The task is to find, among 9 films that contain palladium, a crystal whose maximum atomic spin moment is 1.948 μB within 0.060 μB. Calculations with PBEsol in GPAW treat one candidate after another. Previous calculations supply the following values of mean nearest-neighbour distance:

<table>
<tr><th>candidate</th><th>crystal structure</th><th>film</th><th>mean nearest-neighbour distance (Å)</th></tr>
<tr><td>Co4AgPd(110)</td><td>–</td><td>7 Å, Ag at the surface</td><td>2.40</td></tr>
<tr><td>FeCoPd(110)</td><td>I4mm</td><td>3.9 Å</td><td>2.36</td></tr>
<tr><td>Co3Pd(110)</td><td>Pmmm</td><td>4.1 Å</td><td>2.39</td></tr>
<tr><td>Co2Pd(110)</td><td>–</td><td>7 Å, Pd at the surface</td><td>2.40</td></tr>
<tr><td>Co4CuPd(110)</td><td>–</td><td>7 Å, Cu at the surface</td><td>2.37</td></tr>
<tr><td>FePd3(111)</td><td>Cu3Au type</td><td>6.6 Å</td><td>2.65</td></tr>
<tr><td>CoPd(10-10)</td><td>NiAs type</td><td>9.2 Å</td><td>2.51</td></tr>
<tr><td>FePdSi4(11-20)</td><td>R-3m</td><td>3.8 Å</td><td>2.31</td></tr>
<tr><td>Mn2AgPdAs2(001)</td><td>P-4m2</td><td>13.0 Å</td><td>2.64</td></tr>
</table>

Earlier results for films that contain palladium show that those with a larger mean nearest-neighbour distance mostly have a larger maximum atomic spin moment. This guides the choice among the candidates.

1. First comes FePd3(111), whose maximum atomic spin moment is 3.241 μB.
2. To lower the result, we choose CoPd(10-10), whose mean nearest-neighbour distance of 2.51 Å is smaller. The calculation gives 1.959 μB.

This result lies within the tolerance, which identifies the crystal being searched for.